To identify which of 9 crystals that contain aluminium has a band gap of 1.54 eV, within 0.20 eV, candidates are calculated singly with RPBE in VASP 6.6.1. Each candidate is listed below with its mean atomic mass, which is already known.

```
candidate           mean atomic mass (u)
Al2GaInSb4 (P-4m2)                  90.7
AlCo (R-3m)                         43.0
Al2O3 (C2/m)                        20.4
AlN (rock salt)                     20.5
Ti2TaAl5 (P4/mmm)                   51.4
Al4AsP3 (P-43m)                     34.5
Ta3AlC2 (P6_3/mmc)                  99.0
AlRh (CsCl type)                    64.9
AlInAsP (Pmm2)                      61.9
```

The choice of candidates follows a trend seen in earlier results for crystals that contain aluminium, where a higher mean atomic mass mostly goes with a smaller band gap. The search starts with AlCo, which gives 0.00 eV. Too low. Moving to a lower mean atomic mass, the next candidate is Al2O3 (20.4 u), with a result of 4.41 eV. The linear estimate from the last two results is a mean atomic mass of about 35.1 u. Al4AsP3, with 34.5 u, is the nearest remaining candidate. Its result is 1.42 eV. This lies inside the tolerance, which identifies this crystal as the one sought.